# A target elastic constant C33 among crystals of space group P-3m1

Using UPET and PET-OMat-S, the elastic constant C33 of 12 crystals of space group P-3m1 is calculated one candidate at a time until a value of 252.3 GPa within 10.0 GPa is found.

Earlier calculations give the mean nearest-neighbour distance of every candidate, as listed in the following table.

\begin{tabular}{lr}
\hline
candidate & mean nearest-neighbour distance (Å) \\
\hline
KEuNi2As2 & 2.659 \\
V3MoC2 & 2.043 \\
Co6Cu & 2.455 \\
NbAlSiC & 2.300 \\
VMnAs2 & 2.500 \\
Ni7IrSi4 & 2.344 \\
Hf4Sn2CN & 2.462 \\
TiMo2N3 & 2.157 \\
CaMn3Te4 & 2.925 \\
Ni3PdSi2 & 2.382 \\
Ti5VC4 & 2.085 \\
CuPdSn2 & 2.696 \\
\hline
\end{tabular}

Among crystals of space group P-3m1, a larger mean nearest-neighbour distance has mostly gone with a lower elastic constant C33 in earlier results. The choice of candidate is guided by this.

For KEuNi2As2, the first candidate, an elastic constant C33 of 59.2 GPa is obtained.

A smaller mean nearest-neighbour distance is sought because the last value is too low. The candidate Ni7IrSi4 (2.344 Å) is taken and gives 320.6 GPa.

A linear estimate from the last two results places the target at a mean nearest-neighbour distance near 2.426 Å. The closest remaining candidate is Co6Cu, at 2.455 Å, which yields 319.9 GPa.

A larger mean nearest-neighbour distance is sought because the last value is too high. The candidate VMnAs2 (2.500 Å) is taken and gives 191.0 GPa.

With the result too low, Hf4Sn2CN is calculated next, as its mean nearest-neighbour distance of 2.462 Å is smaller. The value obtained is 256.0 GPa.

The target of 252.3 GPa is met, so this is the crystal that was looked for.